Screening crystals of space group P4/mmm for a target effective electron mass

We have 11 crystals of space group P4/mmm. We want one with an effective electron mass of 0.50 mₑ, give or take 0.01 mₑ. Each candidate is calculated in turn, using PBE in CP2K. Earlier calculations give the minimum direct gap of each candidate. They are listed below.

\begin{tabular}{lr}
\hline
candidate & minimum direct gap (eV) \\
\hline
K3Ta2NbO9 & 2.2 \\
LiZr2BiO6 & 2.4 \\
Rb2SnPbBr6 & 1.0 \\
Ba2SrHf3O9 & 4.0 \\
ScTaSn2O6 & 1.7 \\
LiZr2AsO6 & 1.1 \\
Sr2ZrHfO6 & 3.8 \\
NbGaPb2O6 & 1.3 \\
HfTi2Ge3O9 & 1.6 \\
Na6IBrO2 & 1.9 \\
Sr3Zr2PbO9 & 1.4 \\
\hline
\end{tabular}

We can use a trend seen in crystals of space group P4/mmm. Those with a larger minimum direct gap mostly have a larger effective electron mass.

1. Candidate one is Sr3Zr2PbO9, with a result of 0.31 mₑ.
2. To bring the value up, the next candidate has a larger minimum direct gap: Sr2ZrHfO6 (3.8 eV). The result is 0.50 mₑ.

This crystal is the one we were looking for.